# Finding a crystal with a target surface energy among films that contain cadmium

We want to find which of 13 films that contain cadmium has a surface energy of 0.280 J/m², within 0.030 J/m². We calculate the surface energy for one candidate at a time with MACE-MPA-0+D3(BJ) in MACE.

From earlier calculations, I already know the mean nearest-neighbour distance of every candidate:

| candidate | crystal structure | film | mean nearest-neighbour distance (Å) |
|---|---|---|---|
| Cd4Te2SeS(010) | Cm | 11.0 Å | 2.6249 |
| CdSiN2(11-20) | R3m | 4.8 Å | 1.8151 |
| CdSeO4(100) | Pmn2_1 | 13.1 Å | 1.7680 |
| CdO(10-10) | wurtzite | 6.3 Å | 2.1439 |
| MgZnCdO3(11-20) | P3m1 | 6.7 Å | 1.9667 |
| Cd3Se2S(110) | Cmc2_1 | 12.7 Å | 2.5722 |
| CdTe(10-10) | wurtzite | 4.0 Å | 2.7864 |
| CdSe(110) | zinc blende | 4.4 Å | 2.6044 |
| Zn4CdTeSe4(010) | Imm2 | 8.2 Å | 2.4720 |
| InCdSbS(11-20) | R3m | 4.4 Å | 2.5907 |
| CdAg2SiTe4(100) | I-42m | 12.5 Å | 2.6192 |
| CdPbSeS(11-20) | R3m | 6.1 Å | 2.6190 |
| CdBiS2Cl(001) | Pnma | 18.8 Å | 2.6018 |

To choose the next candidate, I rely on earlier results for films that contain cadmium: those with a larger mean nearest-neighbour distance mostly have a lower surface energy. The search opens with CdSe(110), which gives 0.388 J/m². With the result above the target, we turn to a larger mean nearest-neighbour distance. The candidate CdTe(10-10) has a mean nearest-neighbour distance of 2.7864 Å and gives 0.290 J/m². The result falls within the tolerance, so this is the crystal the search is after.